**Screening crystals that contain gallium for a chosen formation energy**

This section records a search among 14 crystals that contain gallium for one with a formation energy of −0.5124 eV/atom, within 0.0900 eV/atom. Each candidate was calculated in turn with LDA in VASP. I start from the volumes per atom obtained in earlier calculations, which the table below gives for each candidate.

| candidate | structure | volume per atom (Å³) |
|---|---|---|
| AlGa5Sb6 | Pm | 27.932 |
| Al2Ga3As2N3 | R3m | 14.701 |
| Lu2AlGaO6 | P-6m2 | 11.312 |
| GaInO3 | R32 | 10.907 |
| Al3Ga5Sb3As5 | P3m1 | 24.436 |
| Ga6As5P | P3m1 | 21.653 |
| AlGa3Sb4 | Pc | 28.041 |
| MnGa2Ni | Heusler | 11.533 |
| GaAlN2 | Pm | 10.688 |
| Y2AlGa2InN6 | P1 | 13.304 |
| Al4GaInN6 | P3m1 | 11.171 |
| Ga7InN8 | P3m1 | 11.563 |
| VGaO4 | Cmcm | 11.148 |
| Al2GaAg3Se6 | C2 | 23.483 |

I relied on a trend seen in earlier results for crystals that contain gallium: where the volume per atom is larger, the formation energy is mostly higher as well. The first candidate is Y2AlGa2InN6, and its formation energy comes out as −1.1660 eV/atom. The result lies below the target, so the next candidate was Al2Ga3As2N3, with a larger volume per atom of 14.701 Å³. Its result is −0.4496 eV/atom. I therefore take this crystal as the answer to the search, after two runs in total.